**Matching a target minimum direct gap within crystals that contain gallium**

The aim is to find which of 10 crystals that contain gallium has a minimum direct gap of 2.7 eV within 0.1 eV. Calculations with MS2 in GPAW treat the candidates one after the other. Earlier calculations provide the mean nearest-neighbour distance of each candidate, listed in the following table.

| candidate | structure | mean nearest-neighbour distance (Å) |
|---|---|---|
| LiGaC | P6_3/mmc | 2.22 |
| Be2GaN2Cl | P-6m2 | 1.90 |
| GaBN2 | R3m | 1.65 |
| LiGaC | half-Heusler | 2.16 |
| AlGaB2N4 | Amm2 | 1.69 |
| GaSb | zinc blende | 2.65 |
| GaAs | zinc blende | 2.46 |
| AlGaAsP | Pmm2 | 2.40 |
| GaAlP2 | R3m | 2.37 |
| GaN | rock salt | 2.12 |

The choice of candidates follows a trend seen in earlier results for crystals that contain gallium. In these, a larger mean nearest-neighbour distance usually comes with a smaller minimum direct gap.

For AlGaAsP, the first candidate, the calculation gives 1.8 eV.

Since the result is too low, the next candidate has a smaller mean nearest-neighbour distance. GaN (2.12 Å) gives 2.6 eV.

The value matches the target of 2.7 eV within the tolerance, so this crystal ends the search after two runs.